This search goes through 10 crystals that contain oxygen until one reaches a band gap of 4.02 eV within 0.20 eV. Calculations use PW91 in GPAW, one candidate at a time. Before these calculations, all structures had been relaxed with PBE.

The table below lists the known mean atomic mass for every candidate.

| candidate | structure | mean atomic mass (u) |
|---|---|---|
| Li3SbAs2O6 | C2/m | 32.37 |
| SiGeSn2O8 | Pmmm | 38.84 |
| Au2SnPbO4 | P-3m1 | 97.98 |
| SnSiO4 | R-3m | 35.13 |
| TiO2 | Pbcn | 26.62 |
| Al3As2PO12 | C2 | 25.21 |
| LaTiAlSnO6 | F-43m | 42.85 |
| CdCO3 | R-3c | 34.48 |
| NbWO4 | Cmmm | 56.79 |
| Na2TaNbO6 | C2 | 41.58 |

Among crystals that contain oxygen, a higher mean atomic mass has mostly gone with a smaller band gap in earlier results. The search uses this to pick candidates. First, LaTiAlSnO6 is calculated, giving a band gap of 2.04 eV. That is too low, so a crystal with a lower mean atomic mass comes next: Al3As2PO12, with a mean atomic mass of 25.21 u. It gives 4.14 eV. The search therefore ends here, with this crystal as the one sought.